Locating a target value of mean nearest-neighbour distance among crystals with the Heusler structure

The aim of this search is to identify, among 11 crystals with the Heusler structure, one whose mean nearest-neighbour distance equals 2.88 Å to within 0.02 Å. Each candidate was calculated individually with SIESTA 5.4.2 at the LDA level.

For all candidates, the mean atomic mass is available beforehand, as listed below.

```
candidate  mean atomic mass (u)
LiInAg2                      84
LiNi2Ge                      49
FeRu2Sn                      94
ZrZnCu2                      71
LiCo2Si                      38
Co2NiSn                      74
LiNi2Si                      38
CsNa2P                       52
Li2MgPb                      61
ZrInAu2                     150
TiInNi2                      70
```

Among crystals with the Heusler structure, a higher mean atomic mass has in earlier results mostly gone with a larger mean nearest-neighbour distance. The selection of candidates was guided accordingly. Starting with LiNi2Ge, the calculated mean nearest-neighbour distance is 2.40 Å. As the result falls short of the target, we turned to FeRu2Sn, whose mean atomic mass is higher (94 u). The calculated value is 2.65 Å. The result is under the target, so we moved to ZrInAu2, a crystal with a higher mean atomic mass (150 u). Its value is 2.89 Å. This crystal is therefore the one sought, and the search ends here.